**Target density: a search over crystals that contain molybdenum**

Which of 11 crystals that contain molybdenum has a density of 14.734 g/cm³, within 0.200 g/cm³? The density is calculated one candidate at a time with vdW-DF-cx in SIESTA 5.4.2. The candidates and their known mean atomic mass are listed here.

```
candidate,mean atomic mass (u)
WMo (Cmme),140
NbMoSnSe6 (P3m1),87
WMoTeSe3 (P3m1),107
NbReMo2S8 (P-6m2),61
VMoS4 (P-6m2),46
MoSeS (P-3m1),69
TaMo5N6 (P-6m2),62
TiMoTe2S2 (P-6m2),77
ReMoS4 (Pm),68
Ti3MoS8 (P-6m2),41
LaMgTlMoO6 (F-43m),56
```

In earlier results for crystals that contain molybdenum, mean atomic mass and density mostly rise together. We pick candidates with this in mind.

A first calculation on ReMoS4 gives 6.566 g/cm³. To bring the value up, a crystal with a higher mean atomic mass is chosen. This is WMo (140 u), which gives 14.790 g/cm³. This meets the target of 14.734 g/cm³. The search ends here.